**Search over biaxial strain in the (0001) plane for a chosen mean nearest-neighbour distance of In2AsN (P3m1)**

Runs with PBE in Quantum ESPRESSO are used to find the biaxial strain in the (0001) plane at which In2AsN (P3m1) reaches a mean nearest-neighbour distance of 2.3336 Å. A deviation of up to 0.0007 Å is accepted. Calculations are available only at -1.5, -0.75, 0, +0.75 and +1.5 %.

A first calculation at 0 % yields 2.3372 Å. A result that is too high calls for a change of setting. The change is chosen because stretching a crystal usually moves its atoms apart. -1.5 % is taken next. It yields 2.3305 Å. A straight line through the last two runs reaches the target at about -0.81 %. The nearest available setting is -0.75 %. It gives 2.3338 Å. The result matches the target of 2.3336 Å within the tolerance. No further run is needed.